We search 15 crystals with the antifluorite structure for one with a maximum zone-centre phonon frequency without LO shift of 304.6 cm⁻¹, within 8.0 cm⁻¹, computing candidates one by one with PET-OMat-S in UPET. Known values of the bulk modulus, taken from earlier calculations, are given for all candidates in the table.

```
candidate  bulk modulus (GPa)
Hg2Pt                      83
Mg2Ge                      51
Al2Ru                     128
Mg2Pb                      32
Na2S                       30
Al2Cu                      95
Pd2Si                     157
In2Pt                      87
Fe2Ni                     121
Ti2Ni                     116
Cu2C                      180
Ru2P                      232
Mg2Sn                      38
Ga2Pt                      93
Mg2Si                      61
```

Guiding the search is a trend seen earlier in crystals with the antifluorite structure, whose members with a higher bulk modulus mostly show a higher maximum zone-centre phonon frequency without LO shift. For Ru2P, the first candidate, the result is 352.7 cm⁻¹. The value lies above the target. Next is Cu2C, whose bulk modulus of 180 GPa is lower, and it gives 334.4 cm⁻¹. The linear estimate from the last two results is a bulk modulus of about 95 GPa. Al2Cu, with 95 GPa, is nearest among those left and gives 271.9 cm⁻¹. A straight line through the last two results puts the target at a bulk modulus of about 139 GPa. Of the candidates left, Al2Ru comes nearest with 128 GPa, and it gives 308.9 cm⁻¹. That matches the target of 304.6 cm⁻¹, and the search among crystals stops here.